## Finding the share of O replaced by N that gives AlGa3O6 (Cm) a target gap between filled and empty levels

The task is to find the share of O replaced by N at which AlGa3O6 (Cm) has a gap between filled and empty levels of 0.427 eV, to within 0.200 eV. The calculations use r2SCAN in the unnamed plane-wave code. Before these calculations, the structures had been relaxed with PBEsol, which is not the method used for the values here. Only 0, 4.17, 8.33 and 16.67 % can be chosen as settings for a run.

The first run, at 0 %, gives 3.407 eV.

With the first run at one end of the range giving too high a value, the search can only continue toward the other end. The next step is 4.17 %, which yields 1.064 eV.

Right direction, not yet far enough. Going on to 8.33 % gives 0.874 eV.

Drawing a straight line through the last two points, we expect the target at about 18.1 %. At 16.67 %, the nearest setting we can use, the result is 0.000 eV.

Here the search ends without a match. The results for 8.33 % and 16.67 % lie on either side of 0.427 eV, and both are outside the tolerance. The better of the two is 16.67 %, at 0.000 eV. Linear interpolation puts the target at about 12.6 %.